Task: find the biaxial strain in the (001) plane at which Th2BrN2Cl (P2_1/m) has a volume per atom of 19.74 Å³ ± 0.08 Å³, using r2SCAN+rVV10 in the unnamed code. Runs can be done only at -3, -1.5, 0, +1.5 and +3 %.

The first run, at +1.5 %, gives 20.55 Å³. The value so far is too high. Since stretching a crystal usually gives it more volume, the next setting is 0 %, which gives 20.13 Å³. The linear estimate from the last two runs is about −1.4 %, so the next run is at −1.5 %, the closest available setting: 19.73 Å³. That meets the target 19.74 Å³ within the tolerance. Search complete after three runs.